Identification of a crystal with a given elastic constant C13 among crystals of four elements

Among 10 crystals of four elements, one with an elastic constant C13 of 19 GPa, within 3 GPa, was sought. The elastic constant C13 was calculated for one candidate at a time with the unnamed plane-wave code at the PBE level. For each candidate, the formation energy was determined in earlier calculations. These values are listed in the following table.

```
candidate    structure  formation energy (eV/atom)
Al3GaIn2Sb6       P3m1                       -0.13
TiNb3C2N2        P-6m2                       -0.94
Li2TaSbO6           R3                       -2.16
GaIn2SbAs2        P3m1                       -0.19
MgHgTeSe           R3m                       -0.63
Mg3ZnHg2Se6       P3m1                       -0.80
Mg4SiSn3P8        P3m1                       -0.26
CuSnPF          P4/mmm                       -0.66
VAu3Se3S           R3m                       -0.28
Al4SbAsP2          R3m                       -0.43
```

Since, for crystals of four elements, a higher formation energy has mostly been accompanied by a lower elastic constant C13 in earlier results, candidates are chosen with this in view.

For VAu3Se3S, calculated first, the result was 24 GPa. The value exceeds the target. Accordingly, GaIn2SbAs2, whose formation energy is higher at -0.19 eV/atom, was calculated next and yielded 24 GPa. A result above the target was obtained, so Al3GaIn2Sb6 was selected, having a higher formation energy of -0.13 eV/atom. The calculation gave 20 GPa. This crystal is therefore the one that was sought, and the search is ended.